# Searching among crystals of space group I4mm for a chosen density

We go through 10 crystals of space group I4mm one at a time, computing the density with rev-vdW-DF2 in CP2K 2026.2, until one lands within 0.2 g/cm³ of 8.8 g/cm³. For guidance we list the known mean atomic mass of each candidate:

| candidate | mean atomic mass (u) |
|---|---|
| WMoO5 | 51.40 |
| HfSnPb2O6 | 80.76 |
| LaIrGe3 | 109.80 |
| Sc2Hf2Cu3Ag | 93.18 |
| HfTiPb2O6 | 73.68 |
| TaVO5 | 44.56 |
| AlCoAg | 64.59 |
| SrPtGe3 | 100.12 |
| LaGa3Rh | 90.20 |
| Sc2Hf2CuAg3 | 104.26 |

Earlier results for crystals of space group I4mm show that those with a higher mean atomic mass mostly have a higher density. This guides the choice of candidates.

The calculation for LaGa3Rh, our first pick, gives 7.4 g/cm³.

Since the value is too low, we try LaIrGe3, which has a higher mean atomic mass (109.80 u). Result: 8.8 g/cm³.

The result meets the target of 8.8 g/cm³, so this crystal is the answer.